Screening of crystals that contain oxygen for a chosen density

Which of 11 crystals that contain oxygen comes to a density of 6.56 g/cm³, within 0.10 g/cm³? Calculations with LDA in Quantum ESPRESSO 7.5, made one candidate at a time, answer this.

The following table gives the known mean atomic mass for every candidate.

```json
[
  {"candidate": "Sr2LaNbO6", "structure": "Amm2", "mean atomic mass (u)": 50},
  {"candidate": "ZrPbSeO2", "structure": "P4/mmm", "mean atomic mass (u)": 82},
  {"candidate": "HfO2", "structure": "P3_221", "mean atomic mass (u)": 70},
  {"candidate": "BaSrZnMoO6", "structure": "F-43m", "mean atomic mass (u)": 48},
  {"candidate": "YCuO3", "structure": "cubic perovskite", "mean atomic mass (u)": 40},
  {"candidate": "ZnCd3O4", "structure": "Pm-3m", "mean atomic mass (u)": 58},
  {"candidate": "BSbO4", "structure": "I4_1/amd", "mean atomic mass (u)": 33},
  {"candidate": "In2O", "structure": "Pn-3m", "mean atomic mass (u)": 82},
  {"candidate": "ZrMoO5", "structure": "Pm", "mean atomic mass (u)": 38},
  {"candidate": "TaNbIn2O8", "structure": "I-4m2", "mean atomic mass (u)": 53},
  {"candidate": "Na3AgO2", "structure": "R-3m", "mean atomic mass (u)": 35}
]
```

In earlier results for crystals that contain oxygen, those with a higher mean atomic mass mostly had a higher density. I relied on this when choosing the next candidate.

1. A first calculation for TaNbIn2O8 gave 7.36 g/cm³.
2. With the result too high, a lower mean atomic mass was called for, and BaSrZnMoO6 (48 u) came next, giving 6.47 g/cm³.

That places the crystal within the tolerance, and the search among the candidates ended there.